Sought among 12 crystals that contain aluminium: a transverse speed of sound of 1.16 km/s, within 0.10 km/s. Candidates are calculated one at a time with SevenNet-l3i5+D3(BJ) in SevenNet.

Earlier calculations give the mean nearest-neighbour distance of each candidate:

| candidate | structure | mean nearest-neighbour distance (Å) |
|---|---|---|
| Al5GaN6 | R3 | 1.89 |
| ScAlO3 | R32 | 1.96 |
| AlCuNCl | P3m1 | 2.01 |
| LaYScAlO6 | R3 | 2.03 |
| LaAl2BiO6 | P4/mmm | 2.05 |
| Zn2AlAgS2O2 | Fmm2 | 2.04 |
| Al2PO5 | P-1 | 1.66 |
| Al2GaBi3 | Imm2 | 2.76 |
| GaAlN2 | P3m1 | 1.91 |
| Ca4Al6SO12 | I-43m | 1.89 |
| AlGaIn2O6 | Cm | 1.96 |
| AlAs | zinc blende | 2.46 |

The search is guided by earlier results for crystals that contain aluminium: where the mean nearest-neighbour distance is larger, the transverse speed of sound is mostly lower. Starting with Zn2AlAgS2O2: transverse speed of sound 2.15 km/s. The result is too high, which points to a larger mean nearest-neighbour distance. The next candidate is therefore AlAs, with a mean nearest-neighbour distance of 2.46 Å, and it gives 2.83 km/s. The result for AlAs runs against the rule of thumb, showing that more than mean nearest-neighbour distance matters. The search continues. Since the result was too high, the next candidate needed a larger mean nearest-neighbour distance. I chose Al2GaBi3, with 2.76 Å, and got 1.20 km/s. Close enough to 1.16 km/s, so this is the crystal sought.